Target minimum direct gap within crystals of space group Amm2

Which of 8 crystals of space group Amm2 has a minimum direct gap of 1.76 eV within 0.10 eV? Minimum direct gap is calculated one candidate at a time with PBEsol0 in PySCF. Prior structure relaxation: PBE.

Each candidate with its mean atomic mass, known beforehand:

```
candidate  mean atomic mass (u)
GeSiO3                     29.7
Al3InAs4                   61.9
Al3InP4                    40.0
GeSnO3                     47.9
Ga4As3P                    66.8
Al4As3P                    45.5
Al3InSb4                   85.4
HfGeO3                     59.8
```

In earlier results for crystals of space group Amm2, mean atomic masses and minimum direct gaps mostly move in opposite directions: a higher mean atomic mass usually means a smaller minimum direct gap. This guides the choice. For GeSnO3, the first candidate, minimum direct gap is 3.98 eV. Above the target, so a higher mean atomic mass is tried next. Ga4As3P, at 66.8 u, gives 1.73 eV. Match found after two runs: this crystal meets 1.76 eV within tolerance.